Which of 10 crystals of four elements has a longitudinal speed of sound of 6.197 km/s, within 0.090 km/s? The longitudinal speed of sound is calculated for one candidate at a time, with PET-OMat-S in UPET. The volume per atom of each candidate, known from earlier calculations, is listed in the following table.

```
candidate    structure  volume per atom (Å³)
AlGaBiP           Ima2                 26.69
Ga5InAs3P3        P31m                 23.19
SiGe5SnC5           Pm                 14.37
TaNb2AsP2           Cm                 16.63
LiScTeS           Pmm2                 22.72
Ga3InBAs5          R3m                 22.89
TaWMo2P4          Amm2                 14.89
Na4Zn3HgAs4      I-42m                 21.93
ZrV2W3Si3         Amm2                 15.16
Ta5MoC3N3         Imm2                 11.71
```

In the earlier results for crystals of four elements, the longitudinal speed of sound was mostly lower for crystals whose volume per atom is larger. This trend guided the order in which candidates were examined.

First, Ga5InAs3P3 is calculated, giving a longitudinal speed of sound of 4.923 km/s.

Since the value is too low, a candidate with a smaller volume per atom is chosen. ZrV2W3Si3 (15.16 Å³) gives 5.736 km/s.

A crystal with a smaller volume per atom is required, as the last value is too low. Ta5MoC3N3, whose volume per atom is 11.71 Å³, yields 6.292 km/s.

With the result too high, SiGe5SnC5 is taken next, as its volume per atom of 14.37 Å³ is larger. It gives 6.234 km/s.

The target of 6.197 km/s is matched within the tolerance by this crystal, and the search was closed after four runs.